## Screening crystals of space group P3m1 for a chosen transverse speed of sound

I looked among 15 crystals of space group P3m1 for a transverse speed of sound of 5.78 km/s, within 0.20 km/s. The transverse speed of sound was calculated for one candidate after another, with PET-MAD-S 1.6 in UPET. Earlier calculations give the volume per atom of all candidates, as listed below.

| candidate | volume per atom (Å³) |
|---|---|
| Cd2HgS3 | 25.64 |
| NbMo3C2N2 | 10.49 |
| B4PN3 | 7.13 |
| MgCuSe2 | 23.31 |
| SiGe4Sn | 24.39 |
| AlGaB2N4 | 8.40 |
| Si7Ge2Sn7 | 26.62 |
| La2InAu2Ge | 25.19 |
| MgZn6HgS8 | 20.73 |
| Ga3P2N | 17.15 |
| Zn6Se5S | 22.24 |
| Al2GaInSb4 | 30.68 |
| MgBeHg2Te4 | 31.85 |
| ScAlP2 | 23.39 |
| Mg4TeS3 | 25.10 |

For crystals of space group P3m1, earlier results indicate that a larger volume per atom mostly goes with a smaller value of transverse speed of sound, and I chose the candidates with this in mind. I started with MgZn6HgS8, which gives 2.50 km/s. Too low, so I looked for a smaller volume per atom and took B4PN3 (7.13 Å³). The result is 8.47 km/s. A straight line through the last two results puts the target at a volume per atom of about 13.26 Å³. Of the remaining candidates, NbMo3C2N2 comes closest (10.49 Å³), and it gives 4.40 km/s. A straight line through the last two results puts the target at a volume per atom of about 9.35 Å³. Of the remaining candidates, AlGaB2N4 comes nearest, at 8.40 Å³. It gives 5.71 km/s. So this is the crystal that the search was meant to find, reached after four runs.